The question is: what biaxial strain in the (11-20) plane brings the volume per atom of AlGaIn2O6 (P-6m2) to 11.830 Å³, to within 0.030 Å³? The calculations use PBE in VASP. The available settings are -1.5, 0, +1.5 and +3 %. Values between them cannot be run.

We start at 0 %. The result is 11.634 Å³. The next run uses +1.5 % and gives 11.824 Å³. This choice follows from two facts: the value so far is too low, and stretching a crystal usually gives it more volume. The value is close enough to the target of 11.830 Å³, so no further run is needed.